At what pressure does the lattice parameter c of W3MoO12 (I4mm) reach 7.650 Å, within 0.010 Å? This is determined by calculations with CHGNet 0.3.0 in the chgnet package. The runs are restricted to the settings 0, 3, 6, 9 and 12 GPa. Intermediate values cannot be computed.

A first run is made at 0 GPa. It gives 7.857 Å.
It is known that pressure usually shortens the lattice parameters. With the current value too high, this points to 6 GPa as the next setting, which gives 7.719 Å.
From a straight line through the last two points, about 9.0 GPa is expected to meet the target. The nearest setting is 9 GPa, and it gives 7.677 Å.
A linear estimate through the two latest runs gives about 10.9 GPa. The run at the nearest setting, 12 GPa, yields 7.644 Å.
This is within the tolerance, and the search ends here.

The table below records each run in the order performed.

```json
[
  {"pressure (GPa)": 0, "c (Å)": 7.857},
  {"pressure (GPa)": 6, "c (Å)": 7.719},
  {"pressure (GPa)": 9, "c (Å)": 7.677},
  {"pressure (GPa)": 12, "c (Å)": 7.644}
]
```